The lattice parameter a of Y2Hf2O7 (Fd-3m) is to reach 10.378 Å within 0.010 Å. The pressure needed is found by calculations with SevenNet-0 in SevenNet. Only the settings 0, 4, 8 and 16 GPa are available for runs.

Run 1 at 0 GPa: 10.524 Å.
8 GPa comes next, because the value is too high and pressure usually shortens the lattice parameters. It yields 10.377 Å.
The search is complete after two runs, as this result lies within tolerance.